The share of Ti replaced by Co at which the volume per atom of Ti3InN (Pm-3m) attains 10.876 Å³, within 0.200 Å³, was located by means of PBEsol calculations in VASP. Runs are available at 0, 16.7, 66.7, 83.3 and 100 % and at no other settings.

The first calculation, at 83.3 %, gave 11.507 Å³. With the value too high and only one run available, the direction was uncertain, so a second calculation was carried out at 66.7 %. It gave 12.089 Å³. The step took the value away from the target. A run on the other side, at 100 %, returned 10.898 Å³. With this value inside the tolerance, the search was concluded.

A complete record of these runs, given in the order in which they were performed, appears in the table below.

| share replaced (%) | volume per atom (Å³) |
|---|---|
| 83.3 | 11.507 |
| 66.7 | 12.089 |
| 100 | 10.898 |